# Matching a prescribed band gap within a set of crystals that contain sulfur

Aim: a crystal among 14 crystals that contain sulfur with a band gap of 4.50 eV, within 0.10 eV. Method: HSE06 in the unnamed plane-wave code, one candidate at a time. I use the known mean atomic mass of each candidate, given in this table:

\begin{tabular}{lrr}
\hline
candidate & structure & mean atomic mass (u) \\
\hline
CdAg2SnTe3S & Cc & 108 \\
BeAg2SnS4 & I-4 & 59 \\
CuInS2 & I-42d & 61 \\
CaWS4 & I4\_1/a & 59 \\
Sn4Se7S & R3m & 88 \\
AlGa2Cu3S6 & C2/m & 46 \\
HgPb2SeS2 & P-3m1 & 126 \\
Zn2Cd2SeS3 & R3m & 66 \\
Mg2ZnCd2S5 & Imm2 & 50 \\
Cd6SeS5 & P-62m & 76 \\
BaW2S6 & C2/m & 77 \\
TeS3 & R-3c & 56 \\
CdPb5S6 & C2/m & 112 \\
MgS & wurtzite & 28 \\
\hline
\end{tabular}

Guide for the search: among crystals that contain sulfur, earlier results show that a higher mean atomic mass mostly comes with a smaller band gap. For the first candidate, CaWS4, the result is 1.70 eV. The value is below the target. I move to MgS, whose mean atomic mass is lower (28 u), and obtain 4.53 eV. With this crystal the target is met, and I end the search after two runs.